The aim is to find the biaxial strain in the (001) plane for which Hf2Pd (I4/mmm) has a Fermi velocity of 4.445 ×10⁵ m/s, with a tolerance of 0.020 ×10⁵ m/s. Each run is a calculation with PBE in CP2K 2026.2. Results can be looked up for the settings -1, -0.5, 0, +0.5 and +1 %, but not for any intermediate setting.

At 0 %, the first run gives 4.657 ×10⁵ m/s. This value is too high. With only one run we cannot tell in which direction to move, so we try -1 % next and get 4.432 ×10⁵ m/s. This meets the target within the tolerance. In total the search took two runs. An interpolation between the runs suggests that exactly 4.445 ×10⁵ m/s corresponds to about -0.942 %.